**Uniaxial stress of Zn2Hg3Te3Se2 (R3m) as a function of strain along [11-20] under uniaxial stress**

The aim is to establish the strain along [11-20] under uniaxial stress for which the uniaxial stress of Zn2Hg3Te3Se2 (R3m) lies within 0.09 GPa of -0.40 GPa. To this end, runs at several settings were made with PBE in the unnamed code. Only the settings -2.4, -1.2, +1.2 and +2.4 % are accessible to calculation.

The initial run is made at +2.4 %. It gives 0.90 GPa. At this stage the result is too high. It is known that more stretching needs more tensile stress, and the search therefore moves to -1.2 %, where the value is -0.45 GPa. The result is thus close enough to the target, and the search is complete after two runs. An interpolation between the runs places the exact value of -0.40 GPa at approximately -1.07 %.